Which strain along [0001] under uniaxial stress gives Al3Ni2 (P-3m1) a density of 4.681 g/cm³, within 0.004 g/cm³? Runs with PW91 in VASP are carried out until this is settled. Calculations can be carried out only at the following settings: 0, +1, +2 and +3 %.

A first calculation is made at 0 %. The result is 4.743 g/cm³. It is known that stretching a crystal usually lowers its density. With the present value too high, the search therefore continues with +1 %, and the result is 4.713 g/cm³. From the last two runs, a linear estimate gives about +2.1 %. The next run is made at +2 %, the setting closest to it, with the result 4.683 g/cm³. This result lies within the tolerance of the target, and the search ends here.